At which biaxial strain in the (0001) plane does the volume per atom of TiSiC2 (R3m) reach 12.02 Å³, within 0.02 Å³? We answer this with r2SCAN calculations in GPAW 26.7.0. Runs can be performed at -0.75, 0, +0.75 and +1.5 %, but not at any intermediate setting.

At 0 %, the first result is 11.75 Å³.
Because stretching a crystal usually gives it more volume, a value that is too low points toward +0.75 %. That run gives 11.88 Å³.
The last two runs suggest, on a straight line, a setting of about +1.56 %. We use +1.5 % and get 12.01 Å³.
This is within the tolerance, so the search ends here after three runs.